This section follows a search among 9 crystals of three elements for an effective electron mass of 1.6 mₑ, within 0.1 mₑ, in which the candidates are calculated one at a time with PBE in CP2K. Previous calculations have already established the band gap of the candidates, and these values are listed here.

```
candidate         band gap (eV)
SrCaO2 (P-6m2)             3.06
NaTaO3 (R-3)               4.81
ScAlN2 (P-6m2)             1.72
Al3SbAs2 (I-4m2)           1.11
Ge2CO6 (C222)              3.10
Hf3GeO8 (P-43m)            4.37
Li3InO2 (R-3m)             0.85
LiBiO2 (R-3m)              1.14
BiSbO4 (Cmmm)              0.45
```

Previous calculations on crystals of three elements indicate that the effective electron mass is mostly larger where the band gap is larger. This relation, limited to crystals of three elements, is used to choose the next candidate. The first candidate is SrCaO2, whose effective electron mass comes out as 0.7 mₑ. This is too low, so a crystal with a larger band gap comes next: NaTaO3, whose band gap is 4.81 eV. It gives 2.0 mₑ. The last two results, read as a straight line, place the target at a band gap of about 4.27 eV. This points to Hf3GeO8, the nearest of the remaining candidates at 4.37 eV, which gives 1.6 mₑ. This meets the target 1.6 mₑ within the tolerance, and the search among the crystals concludes after three runs.